The question is which of the 14 crystals that contain arsenic reaches a transverse speed of sound of 3.171 km/s within 0.080 km/s. Each candidate gets its own calculation with PET-MAD-S 1.6 in UPET 0.3.1.

The mean atomic mass of each candidate is listed below. These values are already known.

<table>
<tr><th>candidate</th><th>mean atomic mass (u)</th></tr>
<tr><td>Al2SbAs (Pmn2_1)</td><td>62.7</td></tr>
<tr><td>GaInBiAs (R3m)</td><td>117.1</td></tr>
<tr><td>Sr2Ag2PbAs (P-6m2)</td><td>112.2</td></tr>
<tr><td>Al8Sb4AsP3 (I-4m2)</td><td>54.4</td></tr>
<tr><td>GaBAsP (Pmm2)</td><td>46.6</td></tr>
<tr><td>Al5SbAs3P3 (Cm)</td><td>47.9</td></tr>
<tr><td>In2CuAsS2 (I-4m2)</td><td>72.0</td></tr>
<tr><td>GaAl3As4 (P-43m)</td><td>56.3</td></tr>
<tr><td>Al3Ga2In5Sb6As4 (Pm)</td><td>91.2</td></tr>
<tr><td>Al4Ga2In2As5N3 (Pm)</td><td>55.9</td></tr>
<tr><td>Al4Sb2AsP (Pm)</td><td>57.2</td></tr>
<tr><td>Sr2AsBr (R-3m)</td><td>82.5</td></tr>
<tr><td>Al5As2P3 (R3m)</td><td>37.8</td></tr>
<tr><td>Be2SiSnSbAs3 (P1)</td><td>63.9</td></tr>
</table>

Among crystals that contain arsenic, those with a higher mean atomic mass mostly have a lower transverse speed of sound. Earlier results show this. The search uses it.

The first calculation, for Sr2Ag2PbAs, gives 1.859 km/s.

The result is below the target, so a crystal with a lower mean atomic mass comes next. This is Be2SiSnSbAs3, with 63.9 u. Its result is 3.036 km/s.

A straight line through the last two results puts the target at a mean atomic mass of about 58.4 u. Of the candidates left, Al4Sb2AsP is closest, at 57.2 u. It gives 3.054 km/s.

Since this falls short of the target, the search moves to a lower mean atomic mass. Al8Sb4AsP3 has 54.4 u and gives 3.104 km/s.

This is the crystal sought. The search took four runs.